Target: a surface energy of 2.507 J/m² for NbMoN2 (P-6m2), within 0.010 J/m², reached by adjusting the thickness of a film with (11-20) faces. Each run is a PBEsol calculation in the unnamed code. No settings other than 4.3, 5.8, 7.2 and 8.7 Å are available for runs.

At 8.7 Å, the first result is 2.456 J/m².

The result from the first run, made at one end of the settings, is too low. The search is thus confined to one side, and 7.2 Å follows. The value obtained is 2.505 J/m². This is within the tolerance of the target, and the search ends.